The target is a density of 5.11 g/cm³ for ZnSe (wurtzite), within 0.01 g/cm³. To find the biaxial strain in the (0001) plane that gives it, runs with PET-MAD-S 1.6 in UPET 0.3.1 were made. Calculations can only be run at 0, +1, +2 and +3 %.

The search begins at 0 %, which gives 5.26 g/cm³.
It is known that stretching a crystal usually lowers its density. As the current value is too high, the next setting is +2 %, and it gives 5.11 g/cm³.
That is close enough to 5.11 g/cm³, so the search stops after two runs.